Ni2PtSi4 (R-3m): adjusting thickness of a film with (11-20) faces to reach a given work function

We looked for the thickness of a film with (11-20) faces that brings the work function of Ni2PtSi4 (R-3m) to 5.118 eV (tolerance 0.006 eV), calculating with LDA in SIESTA 5.4.2. All structures were relaxed with r2SCAN before these calculations. The settings open to us are limited to 3.7, 5.5, 7.3 and 9.2 Å.

Starting at 9.2 Å, we obtain 4.991 eV.

The opening run used the end setting and fell short. Only one side of the range is left to try, so the next run uses 5.5 Å, giving 5.011 eV.

Right direction, not far enough: the run at 3.7 Å yields 5.115 eV.

That meets the tolerance, and the search finishes after three runs.